Density of states near the Fermi level across sheets that contain tellurium: a targeted search

Target: a density of states near the Fermi level of 0.60 states/eV per atom ± 0.03 states/eV per atom. Candidates: 10 sheets that contain tellurium. Method: WC, GPAW, one candidate per run. The mean nearest-neighbour distance of each candidate is known from earlier calculations and is listed below.

```
candidate	mean nearest-neighbour distance (Å)
HfSnTe4	2.876
PtTeS	2.520
NbTeSe	2.651
TiMoTeSe3	2.557
SnTeSe	2.853
ZrSnTe2S2	2.654
ReTeS	2.495
WMoTe4	2.725
VMoTeSe3	2.514
TaTe2	2.780
```

For sheets that contain tellurium, previous results show that the density of states near the Fermi level is mostly lower where the mean nearest-neighbour distance is larger. The next candidate is chosen with this in mind.

First to be calculated is VMoTeSe3, with 0.71 states/eV per atom. This is too high, so a crystal with a larger mean nearest-neighbour distance is taken next: TiMoTeSe3, with 2.557 Å. It gives 0.59 states/eV per atom. The crystal sought has thus been found, and the search is complete.